# Matching a target band gap within a set of crystals that contain caesium

Which of 11 crystals that contain caesium has a band gap of 2.6 eV, within 0.2 eV? The band gap is calculated with PBE in CP2K for one candidate at a time. Structures: relaxed with LDA prior to these calculations. The mean atomic mass of each candidate is already known:

```
candidate	structure	mean atomic mass (u)
Cs2RbTaO8	I-42m	55.02
CsRb3WSeO6	P3	62.34
Cs2TiIBrCl4	I4mm	73.59
Cs2Zn2B2AsP3O16	P1	32.39
CsTiTeSe	Pmm2	96.84
CsZnBAsPO8	P1	34.08
Cs4WTeO6	P3	78.26
Cs2SnF6	P-3m1	55.39
CsTlF3	Fm-3m	78.86
Cs2HfF6	P-3m1	62.03
CsRbW4O12	F-43m	63.65
```

Guide for the choice: in earlier results on crystals that contain caesium, those with a higher mean atomic mass mostly had a smaller band gap.

1. The search begins with CsTlF3, which gives 1.7 eV.
2. The value is too low. Cs2TiIBrCl4, with a lower mean atomic mass of 73.59 u, comes next and gives 1.2 eV.
3. Cs2TiIBrCl4 moves the value away from the target. The rule of thumb fails here, and mean atomic mass is not the only factor. The search continues. Since the value was too low, the next candidate had a lower mean atomic mass. This was CsRb3WSeO6, with a mean atomic mass of 62.34 u, and it gave 2.5 eV.

This crystal matches the target of 2.6 eV. The search ends after three runs.